**Locating the biaxial strain in the (001) plane at which ScAs (rock salt) attains a target density**

Calculations with r2SCAN (unnamed code) are used to find the biaxial strain in the (001) plane that brings the density of ScAs (rock salt) to 5.004 g/cm³, within 0.020 g/cm³. Calculations are available only at the following settings: -2, -1, 0, +1 and +2 %.

The first setting, +1 %, yields 4.773 g/cm³. It is known that stretching a crystal usually lowers its density. As the value so far is too low, the search moves to -1 %, which gives 4.934 g/cm³. From a straight line through the last two runs, the target lies at about -1.9 %. The run at -2 %, the closest available setting, gives 5.017 g/cm³. The target of 5.004 g/cm³ is thus reached within tolerance after three runs.